We are looking for a crystal among 13 crystals that contain sulfur whose volume per atom is 12.9 Å³, give or take 0.4 Å³. Each candidate is calculated separately with LDA in CP2K. For every candidate, the mean atomic mass is known beforehand and listed here.

```
candidate     structure  mean atomic mass (u)
ZnCd5SeS5            P2                 72.23
MgZnGaAgS4          I-4                 49.44
Ga2SeS              R3m                 62.62
SnSO              P2_13                 55.59
Zn3CdS2O2          Amm2                 50.58
Ga4SeS3              Cm                 56.76
Zn3CdS4           P-4m2                 54.60
Mg5Se4S             R3m                 46.95
NiS                 R3m                 45.38
Cd2HgS3            P3m1                 86.93
SiSnTe2S2            Pm                 77.69
ZnHg3Se2S2         P3m1                111.15
MgCu2SiSe2S2       Fmm2                 50.19
```

We can use a trend from earlier results here. For crystals that contain sulfur, those with a higher mean atomic mass mostly also have a larger volume per atom.

The first candidate is Ga2SeS, and its volume per atom comes out as 22.1 Å³.

Since the result is too high, the next candidate should have a lower mean atomic mass. We take NiS (45.38 u) and get 12.8 Å³.

Its value is close enough to 12.9 Å³, which makes it the crystal we wanted. The search took two runs.